This search covered 10 crystals that contain rhodium and sought a volume per atom of 22.26 Å³, within 0.30 Å³. Each candidate was calculated individually with PET-OMAD-S using UPET. The previously known mean atomic mass of the candidates is tabulated below.

| candidate | structure | mean atomic mass (u) |
|---|---|---|
| Pt6RhIr | P-6m2 | 183 |
| PtRhPb4 | Cmme | 188 |
| Al10Co3PtRh | Pm | 50 |
| CuRh3 | P-6m2 | 93 |
| PdRh | P4/mmm | 105 |
| NbAl7Rh3W | P312 | 65 |
| Li2AlRh | F-43m | 36 |
| LiZn2Rh | Heusler | 60 |
| BaRh2As2 | I4/mmm | 99 |
| Al4NiRh3 | Im-3m | 59 |

For crystals that contain rhodium, earlier results indicated that the volume per atom was mostly larger when the mean atomic mass was higher. The choice of candidates followed this trend.

First, 13.07 Å³ was obtained for CuRh3. As the result was too low, PtRhPb4 followed, with a higher mean atomic mass of 188 u. It gave 22.41 Å³. The result met the target of 22.26 Å³ within the tolerance, and this crystal was taken as the one sought.